## A screen of crystals that contain gallium for a chosen bulk modulus

To find a crystal with a bulk modulus of 58 GPa (tolerance 5 GPa) among 9 crystals that contain gallium, we calculated candidates individually with r2SCAN in the unnamed plane-wave code.

Values of the formation energy from earlier calculations are available for all candidates and are collected in the table below.

| candidate | structure | formation energy (eV/atom) |
|---|---|---|
| Al3GaPt2 | Pn-3m | −0.89 |
| GaAgSe2 | I-42d | −0.54 |
| Ga2SbAs | P-4m2 | −0.31 |
| MgGaInTe4 | I-4 | −0.62 |
| GaInO3 | R3c | −1.93 |
| ZnGa2SiAs4 | I-42m | −0.37 |
| Al2GaInSb4 | P-4m2 | −0.24 |
| YGaO3 | P6_3cm | −3.00 |
| MgGaInSe4 | R3m | −0.83 |

Among crystals that contain gallium, a higher formation energy has mostly gone with a lower bulk modulus in earlier results. The search was guided by this relation.

With Al3GaPt2 as the first candidate, the bulk modulus is 142 GPa. Next, Al2GaInSb4 was chosen for its higher formation energy of −0.24 eV/atom, since the previous value was too high. It yields 52 GPa. From the last two results, a straight line meets the target at a formation energy of roughly −0.28 eV/atom. Among those left, Ga2SbAs is nearest with −0.31 eV/atom, and its result is 61 GPa. The search among crystals stopped here, with the sought crystal identified after three runs.